**Which of the films that contain barium reaches the wanted electron affinity**

The aim here is to find which of 10 films that contain barium has an electron affinity of 1.4 eV within 0.1 eV, calculating the electron affinity with PBE in Quantum ESPRESSO for one candidate at a time.

Known from earlier work, the band gap of each candidate appears in the table below.

| candidate | crystal structure | film | band gap (eV) |
|---|---|---|---|
| Ba2PdO3(010) | Immm | 8.3 Å | 0.2 |
| Ba2CaMoO6(110) | Fm-3m | 9.0 Å | 1.9 |
| BaCaF4(11-20) | R-3m | 8.4 Å | 5.5 |
| Ba3BiN(10-10) | P6_3/mmc | 20.2 Å | 0.5 |
| BaMnO3(11-20) | P6_3/mmc | 5.8 Å | 0.4 |
| BaS2(100) | Cmmm | 8.6 Å | 1.0 |
| BaF2(111) | fluorite | 10.8 Å | 6.1 |
| BaSn2PbO6(100) | I-42m | 5.8 Å | 2.0 |
| Ba2SnO4(001) | I4/mmm | 13.4 Å | 2.3 |
| Ba3ZnP2S(110) | P4/mmm | 6.6 Å | 0.8 |

The choice of candidates was guided by a trend seen earlier for films that contain barium: where the band gap is larger, the electron affinity is mostly smaller.

The search begins with BaCaF4(11-20), which gives an electron affinity of 1.0 eV.

Being too low, the result leads to Ba2SnO4(001), a candidate with a smaller band gap of 2.3 eV. Its calculation gives 1.4 eV.

This is the crystal the search was looking for, so no further candidates were examined.